The density of crystals of four elements compared with a target value

Among 11 crystals of four elements, a crystal with a density of 4.4 g/cm³, within 0.2 g/cm³, is sought. Calculations with LAK in VASP 6.6.1 are carried out for one candidate after another. The candidates are listed below together with their known mean atomic mass.

| candidate | structure | mean atomic mass (u) |
|---|---|---|
| HfTiPb2O6 | Imm2 | 74 |
| ZrTiSiGe | Pm | 60 |
| GaIn2AsP2 | P3m1 | 73 |
| Li5MoAs2N | P4/mmm | 33 |
| GaIn4As2N3 | R3m | 72 |
| ZnHgSeS | R3m | 94 |
| LaHfNO2 | Pmma | 73 |
| Li2TaNbO6 | Fm-3m | 38 |
| BaCdC2O6 | R-3m | 37 |
| Zr2Hf2CN3 | R-3m | 74 |
| YScGaN3 | Imm2 | 41 |

For crystals of four elements, earlier results indicate that the mean atomic mass and the density mostly rise together. Candidates were therefore chosen on this basis.

LaHfNO2 is calculated first. A density of 8.4 g/cm³ is obtained. Since the value is too high, a candidate with a lower mean atomic mass is chosen. Li5MoAs2N (33 u) gives 3.9 g/cm³. The straight line through the two latest results indicates a mean atomic mass of about 37 u. Among those left, BaCdC2O6, at 37 u, is nearest. It yields 4.4 g/cm³. The target of 4.4 g/cm³ is met by BaCdC2O6, with 4.4 g/cm³.